At what biaxial strain in the (110) plane does AlSb (zinc blende) reach a minimum direct gap of 2.00 eV, to within 0.01 eV? To find out, we run mBJ calculations in VASP at several settings. The structures used here were relaxed beforehand with PBE. You can choose from -1.5, 0, +1.5 and +3 %. Other settings cannot be run.

Our first setting is 0 %, which gives 1.96 eV. Since the result falls short and a single run shows no direction, we check +1.5 % as well. There the value is 1.66 eV. That moved away from the target. We go the other way, to -1.5 %, and get 2.02 eV. The closest result is 2.02 eV, from -1.5 %, but it is still outside the tolerance. The target 2.00 eV lies between the results for the neighbouring settings -1.5 % and 0 %, and a linear estimate places it at about -1.0 %.